**Screening crystals that contain manganese for a target maximum instantaneous d-shell moment**

We look for a crystal with a maximum instantaneous d-shell moment of 3.94 μB, within 0.08 μB, among 13 crystals that contain manganese. Each candidate is calculated separately with PBEsol+DMFT, using w2dynamics 1.1.5 on the bands of Quantum ESPRESSO 7.5. The calculations start from structures that had previously been relaxed with PBEsol. The calculations assume a paramagnet at 600 K.

For each candidate, the maximum lasting d-shell moment has been computed before. The following table lists these values.

```
candidate   structure  max. lasting moment of a d shell (μB)
MnAl           P4/mmm                                  2.251
Mn3Ge      Cu3Au type                                  1.921
Mn4Al5Co       P4/mmm                                  2.275
MnCrB2          I-4m2                                  1.038
Mn3N2          I4/mmm                                  3.714
Mn3Zn12Fe       Im-3m                                  2.204
MnAu5            Cmmm                                  3.897
MnNi        CsCl type                                  3.535
Mn4Se3S         P-43m                                  4.419
MnSi            P2_13                                  0.634
Mn3Pt           P-4m2                                  2.945
Mn4Al3         I4/mmm                                  0.439
MnCu2            Immm                                  3.475
```

Among crystals that contain manganese, a larger maximum lasting d-shell moment has mostly gone together with a larger maximum instantaneous d-shell moment in earlier results, and the search uses this as a guide.

1. We begin with MnCrB2, for which the calculation gives 2.12 μB.
2. The value is below the target. The next candidate therefore has a larger maximum lasting d-shell moment: MnAu5, at 3.897 μB, gives 3.97 μB.

This crystal is therefore the one that was looked for, and the search ends here.